**Finding the strain along [0001] under uniaxial stress that gives Ga3InO6 (R3) a target band gap**

At what strain along [0001] under uniaxial stress does Ga3InO6 (R3) reach a band gap of 1.80 eV, to within 0.01 eV? To find out, we run PBE+D3(BJ) calculations in SIESTA 5.4.2 at several settings. You can choose from -1.2, 0, +1.2 and +2.4 %. Other settings cannot be run.

Running at 0 % first, we obtain 1.77 eV. Since the result falls short and a single run shows no direction, we check -1.2 % as well. There the value is 1.80 eV. Since the value is within the tolerance, the workflow stops at this point.